# Locating a given density among crystals of space group P3m1

Among 12 crystals of space group P3m1, a crystal with a density of 10.280 g/cm³, to within 0.300 g/cm³, was sought. Candidates were calculated one after another with r2SCAN, using GPAW. Values of the mean atomic mass, already known for every candidate, are given in the table below.

```
candidate,mean atomic mass (u)
ScAlGaN3,31
CaBeSeS,40
LaScO3,46
In2AgAu,134
ScCuTe2,91
ZnBeSe2,58
MgZnCdSe3,73
YScAlN3,34
HfTiSi4C6,34
Si5Ge2Sn,51
NbWCN,76
AlBPN,21
```

Earlier results for crystals of space group P3m1 showed that those with a higher mean atomic mass mostly had a higher density, and this guided the choice of candidates.

Si5Ge2Sn was calculated first, and its density was found to be 3.746 g/cm³.

As the value fell short of the target, the next candidate was In2AgAu, whose mean atomic mass was higher at 134 u. The result was 10.308 g/cm³.

This crystal satisfied the requirement of 10.280 g/cm³, and the search closed after two runs.